The aim is to find the shear strain between [0001] and [1-100] at which GeSnTeSe (R3m) has a band gap of 0.40 eV (tolerance 0.01 eV). Calculations were run with PBEsol in GPAW 26.7.0. All structures were relaxed with PBE in an earlier step, and were not relaxed again for these calculations. The available settings are limited to 0, +1.12, +2.25 and +3.38 %.

The first run, at 0 %, gives 0.42 eV.

The first run used a setting at one end of the available range, and its value was too high. Only settings on one side therefore remain, and the next is +2.25 %, which gives 0.32 eV.

The runs at 0 % and +2.25 % enclose the target, so the next setting is +1.12 %, between them. The result is 0.36 eV.

The search closes with no setting found. 0 % gives the closest result, 0.42 eV, and is one of the two neighbouring settings 0 % and +1.12 % whose results bracket 0.40 eV. Joining those results with a straight line gives about +0.4 % for the target.